### Finding the biaxial strain in the (111) plane that gives GaP (zinc blende) a target longitudinal speed of sound

For GaP (zinc blende), I need the biaxial strain in the (111) plane that brings the longitudinal speed of sound to 5.993 km/s, within 0.020 km/s. The runs use PBEsol in Quantum ESPRESSO. Runs are possible at -1.5, 0, +1.5 and +3 % only.

I start at +3 %. It gives 5.838 km/s. Since the first run sat at an extreme setting and gave too low a value, only one direction is left to search. The next run used +1.5 %. It gave 5.987 km/s. That meets the target of 5.993 km/s, and I end the search.